# Which of the crystals of space group F-43m comes closest to the target Debye temperature

Our aim was to identify, among 13 crystals of space group F-43m, a crystal with a Debye temperature of 540.31 K to within 20.00 K. Each candidate's Debye temperature was calculated in turn with MACE-MPA-0 in MACE. For each of the candidates, the mean nearest-neighbour distance is available from previous calculations, as shown below.

```
candidate,mean nearest-neighbour distance (Å)
BaSrHfTiO6,2.1802
TaNbCo4,2.5199
SiGeO4,1.6355
ScTaZnRe,2.7702
TaRhWMo,2.7449
Mg4TiSnO8,1.9663
MnAlFeNi,2.4880
Zn8SeS6O,2.2532
CaMgAl4O8,1.9617
Al4FeHgSe8,2.5469
FeCo4CuS8,2.1865
TaIrWMo,2.7515
CaMn4ZnSe8,2.5747
```

Earlier results for crystals of space group F-43m show that those with a larger mean nearest-neighbour distance mostly have a lower Debye temperature, and this was used to guide the choice of candidates. The search opened with FeCo4CuS8, which gave 463.97 K. As that fell short of the target, Mg4TiSnO8 followed, a crystal with a smaller mean nearest-neighbour distance (1.9663 Å), and it gave 610.84 K. A linear estimate from the latest two points places the target at a mean nearest-neighbour distance of about 2.0720 Å, and BaSrHfTiO6, whose mean nearest-neighbour distance of 2.1802 Å is closest among those left, gave 529.12 K. This is the crystal that was sought, so the search ended here after three runs.